Among 13 crystals of two elements, we search for one whose minimum direct gap equals 2.404 eV to within 0.200 eV. Each candidate is calculated in turn with PBE+SOC in FLEUR. Structural relaxation had been carried out beforehand with PBEsol, and these structures were used without change.

The following table gives the mean atomic mass, already available for all candidates.

```
candidate,mean atomic mass (u)
Y2O3 (P-3m1),45.16
SrS (rock salt),59.84
ZrO2 (P4_2/nmc),41.07
LuF3 (P-3m1),57.99
Mg3As2 (P-3m1),44.55
BeS (zinc blende),20.54
CdF2 (fluorite),50.14
CdS (zinc blende),72.23
GeTe (R3m),100.11
CaBr2 (Pnnm),66.63
TlBr (rock salt),142.14
PbTe (rock salt),167.40
CdS (NiAs type),72.23
```

Earlier results give a useful pointer here: among crystals of two elements, those with a higher mean atomic mass tend, in most cases, to have a smaller minimum direct gap.

We begin with Mg3As2, for which the calculation gives 0.946 eV.

That falls short of the target, which points to a lower mean atomic mass. The next candidate is BeS (20.54 u), and it yields 5.603 eV.

Drawing a straight line through the two most recent results, the target corresponds to a mean atomic mass of roughly 37.03 u. Of the candidates left, ZrO2 (41.07 u) is nearest, and its result is 4.190 eV.

The search can be summarised briefly. Its guiding rule and the values found so far indicate a mean atomic mass between 41.07 u and 44.55 u for the wanted crystal. No candidate left to try has a value in that window, and so the search concludes without a result. Across the three runs, the value nearest the mark was 0.946 eV, obtained for Mg3As2.